The task is to find which of 10 crystals that contain zinc has a minimum direct gap of 0.662 eV, within 0.050 eV. The minimum direct gap is calculated for one candidate at a time with AM05 in VASP. The input structures were relaxed with PBE prior to this work. For all candidates the mean atomic mass is available in advance:

| candidate | structure | mean atomic mass (u) |
|---|---|---|
| Zn5CdO6 | Cm | 45 |
| Zn6SeS5 | P3m1 | 53 |
| ZnGeN2 | Pna2_1 | 42 |
| Zn8SeS7 | P3m1 | 52 |
| ZnCd3Se3S | Pm | 84 |
| Zn4SiSnO8 | P2/m | 38 |
| Zn3CdSe2S2 | P3m1 | 66 |
| ZnF2 | P4_2/mnm | 34 |
| Zn5CdO6 | P3m1 | 45 |
| YZnAsO | P4/nmm | 61 |

Earlier results for crystals that contain zinc show that those with a higher mean atomic mass mostly have a smaller minimum direct gap. This guides the choice of candidates. Zn4SiSnO8 is calculated first and gives 1.539 eV. Above target. Next is Zn8SeS7, with a higher mean atomic mass (52 u). Result: 1.488 eV. The result exceeds the target. The next candidate has a higher mean atomic mass: Zn3CdSe2S2 (66 u), which gives 0.717 eV. Since the value is above the target, ZnCd3Se3S is chosen next for its higher mean atomic mass of 84 u. It yields 0.650 eV. This is the required crystal. The search is complete after four runs.